### Ba3SrSn4O12 (Pmm2): tuning the volume per atom through the strain along [100] under uniaxial stress

We seek the strain along [100] under uniaxial stress at which Ba3SrSn4O12 (Pmm2) has a volume per atom of 14.621 Å³. A deviation of 0.020 Å³ is accepted. The volume per atom is calculated with MACE-MPA-0, using MACE. Calculations are available only at the following settings: -2.4, -1.2, 0, +1.2 and +2.4 %.

The first setting is -1.2 %. It gives 14.352 Å³.

The current value is too low. We recall that stretching a crystal usually gives it more volume. This points to +1.2 % as the next setting, and the calculation gives 14.535 Å³.

The last two runs define a straight line. It meets the target at roughly +2.3 %. The closest setting available is +2.4 %, with a result of 14.630 Å³.

This lies within the tolerance of the target, so the search ends.

The runs described so far are gathered in the table below, in their original order.

<table>
<tr><th>strain (%)</th><th>volume per atom (Å³)</th></tr>
<tr><td>-1.2</td><td>14.352</td></tr>
<tr><td>1.2</td><td>14.535</td></tr>
<tr><td>2.4</td><td>14.630</td></tr>
</table>